# The effective hole mass of crystals of three elements and the search for a target value

Among 11 crystals of three elements, the one with an effective hole mass of 0.41 mₑ, within 0.04 mₑ, is sought. The effective hole mass is calculated for one candidate at a time, with PBEsol in FLEUR. Before these calculations, the structures had been relaxed with r2SCAN.

Values of band gap from earlier calculations are available for all candidates. They are shown here.

| candidate | band gap (eV) |
|---|---|
| AgGaS2 (I-42d) | 0.98 |
| Ca3SeS2 (P-3m1) | 2.03 |
| ScAlO3 (P4/mbm) | 2.20 |
| Sc4InN5 (Immm) | 0.54 |
| TlAgTe (P4/nmm) | 0.34 |
| In2TeS4 (I4/m) | 1.41 |
| CsGeCl3 (cubic perovskite) | 0.76 |
| NaTlO2 (R-3m) | 0.66 |
| B2PN (P3m1) | 0.32 |
| CsGeBr3 (cubic perovskite) | 0.50 |
| ZrGeO4 (R-3m) | 1.67 |

For crystals of three elements, earlier results indicate that band gap and effective hole mass mostly rise together. The candidates are chosen with this in mind. The first choice is NaTlO2, with a result of 1.11 mₑ. The result is too high. A smaller band gap is therefore sought. B2PN is chosen (0.32 eV), and it gives 0.33 mₑ. A straight line through the last two results puts the target at a band gap of about 0.35 eV. Of the crystals left, TlAgTe comes nearest, with 0.34 eV. It gives 0.43 mₑ. With this crystal, the search is complete after three runs.